Using PET-OMAD-S in UPET, I search for the share of Zn replaced by Cd at which the transverse speed of sound of Zn4TeSe2S (P-42m) equals 1.64 km/s, within 0.02 km/s. For this question, I am limited to 25, 50, 75 and 100 %.

At 50 % the calculation gives 1.91 km/s. That is too high, and a single run does not tell me which way to go, so I make a second run at 25 %. It gives 2.08 km/s.

A linear estimate based on the last two runs gives about 90 %. Since 100 % is the nearest setting available, I run it and find 1.63 km/s. That is close enough to the target of 1.64 km/s, and I stop after three runs.

Here, in the order in which I made them, are all the runs discussed so far.

```
share replaced (%)  transverse speed of sound (km/s)
50                                              1.91
25                                              2.08
100                                             1.63
```